Solution: choosing the strain along [0001] under uniaxial stress that gives ScAlInN3 (P3m1) its wanted volume per atom

The task is to find the strain along [0001] under uniaxial stress at which ScAlInN3 (P3m1) has a volume per atom of 11.07 Å³, within 0.01 Å³. The runs use PET-OMat-S in UPET. Only the following settings are available: 0, +1, +2 and +3 %.

Starting at 0 %, the result is 10.99 Å³. The value so far is too low. Since stretching a crystal usually gives it more volume, the next setting is +2 %, which gives 11.14 Å³. The straight line through the last two points meets the target near +1.1 %. Next, then, is +1 %, with 11.07 Å³. Here the result meets the target of 11.07 Å³ within the tolerance, and the search is finished.